# Search for a target change in volume per atom among point defects in crystals that contain nitrogen

Which of 9 point defects in crystals that contain nitrogen comes to a change in volume per atom of 5.32 %, within 0.20 %, was determined through successive r2SCAN calculations in VASP, one candidate per run.

The distance to the site's neighbours of each candidate is known from earlier calculations and is listed in the following table.

| candidate | crystal structure | defect | mean distance to neighbours (Å) |
|---|---|---|---|
| TaN | WC type | 25% Nb | 2.2360 |
| HfTi2CN2 | P3m1 | 12.5% V | 2.1621 |
| ZrHf4NbN6 | P3m1 | 8.33% Pb | 2.4838 |
| Al5GaN6 | P3m1 | 16.7% C | 1.9903 |
| ZrTi3Nb2N6 | P4/mmm | 4.17% C | 2.1343 |
| Ti2CN | R-3m | 25% Pb | 2.6848 |
| Sc4Al3N7 | R-3m | 11.1% Zn | 2.2094 |
| ScGaN2 | P3m1 | Sn-doped, cell of 36 atoms | 2.1480 |
| Al2InPN2 | P3m1 | Ge-doped, cell of 24 atoms | 2.3188 |

The choice was guided by earlier results for point defects in crystals that contain nitrogen, in which a larger distance to the site's neighbours usually accompanied a larger change in volume per atom.

1. The first candidate is ZrTi3Nb2N6 with 4.17% C, whose change in volume per atom comes out as 0.18 %.
2. This is too low, so a crystal with a larger distance to the site's neighbours is taken next: Ge-doped Al2InPN2, with a distance to the site's neighbours of 2.3188 Å. It gives 5.25 %.

Its result meets the target of 5.32 % within the tolerance, which identifies it as the crystal sought.